The share of Cd replaced by Hg at which Cd4Te3Se (Cm) reaches the wanted transverse speed of sound

The question was at which share of Cd replaced by Hg the transverse speed of sound of Cd4Te3Se (Cm) reaches 1.397 km/s, to within 0.010 km/s. I've tried to answer it with PET-OMat-S+D3(BJ) calculations in UPET. The calculations can only be run at 25, 50, 75 and 100 %.

At 100 %, the starting point, the result was 1.196 km/s. The first run used a setting at one end of the range, and its result was too low. That leaves only the settings on one side, so I tried 75 % next, which gave 1.248 km/s. A straight line through the last two runs reaches the target at about 3 %. The nearest available setting is 25 %, which gave 1.400 km/s. That falls within the tolerance, so no further runs were needed.